### Which of the crystals of three elements meets an elastic constant C13 target

The search covers 10 crystals of three elements. Sought: an elastic constant C13 of 113.20 GPa within 5.00 GPa, calculated with rigid-ion Morse in LAMMPS, one candidate per run.

Candidates and their mean nearest-neighbour distance from prior calculations:

| candidate | structure | mean nearest-neighbour distance (Å) |
|---|---|---|
| CaZn3O4 | R-3m | 2.1410 |
| ZnGeO3 | R-3 | 1.8732 |
| SnSiO4 | P-42_1m | 1.8772 |
| BaCaO2 | P-6m2 | 2.5271 |
| SiGeO4 | P-42_1m | 1.8376 |
| CaZn2O3 | I4/mmm | 2.0812 |
| Mg5Zn2O7 | I4/mmm | 2.0985 |
| Mg4ZnO5 | R-3m | 2.1107 |
| Mg5CoO6 | P3m1 | 1.9850 |
| SrZnO2 | P4/mmm | 2.4060 |

Guide for the search: in crystals of three elements, earlier results pair a larger mean nearest-neighbour distance mostly with a lower elastic constant C13.

For SnSiO4, calculated first, the result is 160.56 GPa. A larger mean nearest-neighbour distance should lower the result. Candidate Mg5Zn2O7 (2.0985 Å) gives 110.03 GPa. This crystal is the one sought. Search complete.